Finding the strain along [010] under uniaxial stress at which WMo2Si6 (C222) reaches a target transverse strain

The aim was to find the strain along [010] under uniaxial stress that brings the transverse strain of WMo2Si6 (C222) to 0.163 %, within a tolerance of 0.030 %, on the basis of TPSS calculations carried out in VASP. Runs can be carried out only at -1.6, -0.8, +0.8 and +1.6 %, with no intermediate settings.

The search starts at +1.6 % with a result of -0.289 %. So far the value is too low. It is known that a crystal that is stretched in one direction usually shrinks across it, and the search therefore continues with +0.8 %, for which we obtain -0.144 %. A straight line through the last two runs reaches the target at about -0.89 %. The nearest available setting is -0.8 %, which gives 0.147 %. With this result inside the tolerance, the search stops, having taken three runs in total.